# Tuning the density of BN (wurtzite) by biaxial strain in the (0001) plane

This search aimed to find the biaxial strain in the (0001) plane that brings the density of BN (wurtzite) to 3.54 g/cm³, within 0.01 g/cm³. All runs used GFN1-xTB in tblite. The possible settings were -2.25, -1.5, -0.75 and 0 %, and runs were restricted to these.

The first run, at -2.25 %, gave 3.64 g/cm³. Because stretching a crystal usually lowers its density and the last result was too high, the next setting followed directly: -0.75 %. Its run gave 3.54 g/cm³. With that, the target was met and the search was closed.